At which strain along [010] under uniaxial stress does the uniaxial stress of Ta2Nb4AsP5 (Cm) come to 4.00 GPa? We accept results within 0.40 GPa. The calculations use PET-MAD-S 1.6 in UPET. The runs are limited to -2, -1, +1 and +2 %.

The first run is at +1 %. It gives 2.15 GPa. It is known that more stretching needs more tensile stress. The current value is too low, so the next setting was +2 %. This run gave 4.27 GPa. This is within the tolerance, and the search is finished. By interpolation between the runs, the exact target of 4.00 GPa lies at about +1.87 %.